**Locating a required volume per atom among crystals that contain copper**

This search aims to identify, among 11 crystals that contain copper, one whose volume per atom equals 11.052 Å³ within 0.400 Å³. The volume per atom of each candidate is computed individually with PBE in the unnamed plane-wave code.

The following table lists the candidates with their previously known mean atomic mass.

<table>
<tr><th>candidate</th><th>mean atomic mass (u)</th></tr>
<tr><td>InCuO (C2/m)</td><td>64.79</td></tr>
<tr><td>Cu2O (Cmcm)</td><td>47.70</td></tr>
<tr><td>AlGaCo2Cu2As2 (P2_1)</td><td>61.44</td></tr>
<tr><td>CuO (P6_3mc)</td><td>39.77</td></tr>
<tr><td>Cu2HgSnS4 (I-42m)</td><td>71.83</td></tr>
<tr><td>Al7NiCu4 (Pmmm)</td><td>41.81</td></tr>
<tr><td>AlCuSiSe4 (I-4)</td><td>62.07</td></tr>
<tr><td>MgCuPb2O4 (P4/mmm)</td><td>70.78</td></tr>
<tr><td>GaCu3N (Pm-3m)</td><td>54.87</td></tr>
<tr><td>Al2Cu (I4/mcm)</td><td>39.17</td></tr>
<tr><td>Al2InCuO4 (P-6m2)</td><td>37.04</td></tr>
</table>

In earlier results for crystals that contain copper, the volumes per atom and mean atomic masses mostly rise together: a higher mean atomic mass goes with a larger volume per atom. The search draws on this. The search starts with AlGaCo2Cu2As2, for which the calculation gives 14.110 Å³. Since the value exceeds the target, the next candidate should have a lower mean atomic mass. The calculation for GaCu3N, whose mean atomic mass is 54.87 u, gives 12.660 Å³. From the last two results, a straight line gives a mean atomic mass of about 47.58 u as the estimate for the target. The candidate closest to it among those remaining is Cu2O (47.70 u), for which the calculation gives 13.783 Å³. The value for Cu2O lies further from the target than before, although the rule of thumb suggested otherwise. Factors other than the mean atomic mass therefore play a role. The search is continued. Since the value exceeds the target, the next candidate should have a lower mean atomic mass. The calculation for Al2Cu, whose mean atomic mass is 39.17 u, gives 14.907 Å³. The result for Al2Cu moved away from the target, contrary to the rule of thumb, which shows that the mean atomic mass is not the only factor. The search continues. To bring the result down, a candidate with a lower mean atomic mass is needed. The next calculation is for Al2InCuO4, with a mean atomic mass of 37.04 u, and gives 11.198 Å³. This satisfies the tolerance, so the crystal is the one sought. The search required five runs in total.